Which biaxial strain in the (111) plane gives CdS (zinc blende) the wanted density

For CdS (zinc blende), the biaxial strain in the (111) plane is varied until the density reaches 4.998 g/cm³, within 0.006 g/cm³. Each value comes from PBEsol in GPAW. Runs are only possible at the settings -2.25, -1.5, -0.75 and 0 %.

We start at 0 % and obtain 4.875 g/cm³. Stretching a crystal usually lowers its density. With the value so far too low, the search continues at -1.5 %, which yields 4.956 g/cm³.

From a linear estimate the target lies at about -2.28 %. Running at the nearest setting, -2.25 %, yields 4.998 g/cm³. This matches the target of 4.998 g/cm³ within tolerance. The search stops after three runs.